Using VASP 6.6.1 with PBEsol, runs at several settings were made to find the pressure at which the density of PdPtSiGe (Pm) is 11.17 g/cm³, within 0.03 g/cm³. Only the settings 0, 2.5, 5 and 10 GPa were available for the runs.

At 0 GPa, the first calculation gives 10.86 g/cm³. Physics gives a clear hint here: pressure raises the density. With the value too low, the next setting to try was 5 GPa, and it produced 11.17 g/cm³. Since this result lies within the tolerance, the search was complete after two runs.